This search aims to find which of 11 crystals of two elements reaches a density of 5.88 g/cm³, to within 0.20 g/cm³. The calculations use MACE-MPA-0+D3(BJ) in MACE, one crystal after another.

What is known beforehand is the mean atomic mass of each crystal, listed in the table below.

| candidate | structure | mean atomic mass (u) |
|---|---|---|
| PtI2 | P2_1/c | 150 |
| Zr3N4 | Fd-3m | 47 |
| ZrS3 | P2_1/m | 47 |
| HfCl4 | P2/c | 64 |
| Bi2Te3 | R-3m | 160 |
| HfO2 | fluorite | 70 |
| BP | wurtzite | 21 |
| BiI3 | R-3 | 147 |
| YF3 | Immm | 36 |
| Sb2S3 | R-3m | 68 |
| GaSb | zinc blende | 96 |

The choice is guided by a trend seen in earlier results for crystals of two elements: those with a higher mean atomic mass mostly have a higher density as well. First in line is PtI2, with a calculated density of 8.06 g/cm³. Being too high, the result points towards a lower mean atomic mass, so GaSb is tried next. Its mean atomic mass is 96 u, and it yields 5.54 g/cm³. The result falls short, which calls for a crystal with a higher mean atomic mass. The choice falls on BiI3, at 147 u, and the calculation gives 5.89 g/cm³. This is within the tolerance of the target value, so this crystal is the answer.